We look for the share of S replaced by Te at which Pb2SeS (Cm) has a density of 7.47 g/cm³, within 0.01 g/cm³. All runs use PBE in CP2K. Calculations can be run at 0, 33.3, 66.7 and 100 % and at no other settings.

The first result, at 66.7 %, is 7.35 g/cm³.

The value is too low, but a single run cannot tell which way to move. At 33.3 % we get 7.32 g/cm³.

Wrong direction. We switch to the other side, 100 %, and get 7.47 g/cm³.

That lies within tolerance of the target of 7.47 g/cm³. The search ends after three runs.

Each run from this report appears below in the sequence in which it was made.

```
share replaced (%)  density (g/cm³)
66.7                           7.35
33.3                           7.32
100                            7.47
```